# A search over pressure for a chosen mean nearest-neighbour distance of MgGeAs2 (I-42d)

Calculations with MS-PBEl in VASP were used to determine at which pressure the mean nearest-neighbour distance of MgGeAs2 (I-42d) came to 2.51 Å, within 0.01 Å. The calculations were restricted to the settings 0, 1.5, 3 and 4.5 GPa, and no other values were accessible.

The search began at 1.5 GPa, which gave 2.48 Å. The value so far was too low. Since pressure usually brings the atoms closer together, the next run used 0 GPa, which gave 2.50 Å. This met the target within the tolerance, which concluded the search.